We are looking among 11 crystals of space group R3m for one with a bulk modulus of 161 GPa, give or take 5 GPa. Each candidate is calculated separately with PET-OMat-S in UPET 0.3.1.

The table shows the volume per atom of every candidate, taken from earlier calculations.

| candidate | volume per atom (Å³) |
|---|---|
| Sc4AlIn2N7 | 11.517 |
| SrTiNi2As2 | 18.782 |
| Si3Ge | 21.135 |
| AlGa6As4N3 | 18.250 |
| Zn3Hg2S5 | 22.749 |
| Si3Sn5 | 30.072 |
| Ga3InBBi5 | 32.427 |
| CdPb4Te4S | 32.288 |
| VTlC2 | 14.844 |
| V4SeS7 | 17.914 |
| Zr3CN | 15.162 |

We can use what is known for crystals of space group R3m. In earlier results, those with a larger volume per atom mostly had a lower bulk modulus, so that is how we pick.

The first calculation, for Ga3InBBi5, gives a bulk modulus of 37 GPa.

The result falls short, so we pick Zr3CN, whose volume per atom is smaller at 15.162 Å³. We get 162 GPa.

This is the crystal we were after, found after two runs.